I am looking for a crystal among 11 crystals of space group R3m whose maximum zone-centre phonon frequency without LO shift is 281 cm⁻¹, within 20 cm⁻¹. Each candidate is calculated in turn with PET-OMat-S in UPET 0.3.1. Here is the mean atomic mass of each candidate, known beforehand.

\begin{tabular}{lr}
\hline
candidate & mean atomic mass (u) \\
\hline
CoCu4AgSn2 & 82 \\
ZrCrSiC & 46 \\
Al2Ni2Cu3 & 52 \\
Cd4SnTeSe4 & 101 \\
Ta3WMo3 & 145 \\
Al4SbAs2P & 51 \\
In4Sb2AsP & 101 \\
Zr2Nb3C2N3 & 53 \\
Ti2AlPd2P & 61 \\
Cd2Pb3SeS4 & 105 \\
Ti2AlCo & 45 \\
\hline
\end{tabular}

Among crystals of space group R3m, the mean atomic mass and the maximum zone-centre phonon frequency without LO shift have mostly moved in opposite directions in earlier results: where the mean atomic mass is higher, the maximum zone-centre phonon frequency without LO shift is usually lower. The search uses this as a guide. Starting with Cd2Pb3SeS4, the maximum zone-centre phonon frequency without LO shift is 238 cm⁻¹. Below target. The next choice is Cd4SnTeSe4, with a lower mean atomic mass of 101 u, giving 152 cm⁻¹. The result for Cd4SnTeSe4 moved away from the target, against the rule of thumb, so mean atomic mass is not all that matters. The search continues. Since the value is too low, a lower mean atomic mass is needed. CoCu4AgSn2 has 82 u and gives 196 cm⁻¹. The last two results, on a straight line, call for a mean atomic mass near 45 u. Ti2AlCo comes closest with 45 u and gives 286 cm⁻¹. So this is the crystal that fits the target of 281 cm⁻¹. The search ends after four runs.